Of 10 crystals of space group I-42d, the one whose refractive index equals 2.896 to within 0.020 is to be identified. Calculations are done singly, with r2SCAN+D3(BJ) using the unnamed code. The minimum direct gap of each candidate is known from earlier calculations and is listed below.

| candidate | minimum direct gap (eV) |
|---|---|
| CuPN2 | 2.377 |
| CuBSe2 | 1.683 |
| AgGaS2 | 1.621 |
| AuBS2 | 2.073 |
| CuBS2 | 1.926 |
| SiO2 | 6.673 |
| ZnGeP2 | 1.593 |
| AlCuS2 | 2.267 |
| MgGeP2 | 1.690 |
| GeSe2 | 2.214 |

For crystals of space group I-42d, previous results indicate that the refractive index is mostly lower when the minimum direct gap is larger. This is used to order the candidates.

1. Starting with CuBSe2, the result was 2.971.
2. The result exceeds the target. The next candidate is therefore CuBS2, whose minimum direct gap is larger at 1.926 eV. Its result was 2.796.
3. The value lies below the target. The next calculation was for MgGeP2, which has a smaller minimum direct gap (1.690 eV), and the result was 2.888.

The result matches the target of 2.896, so this is the crystal that was looked for. The search took three runs.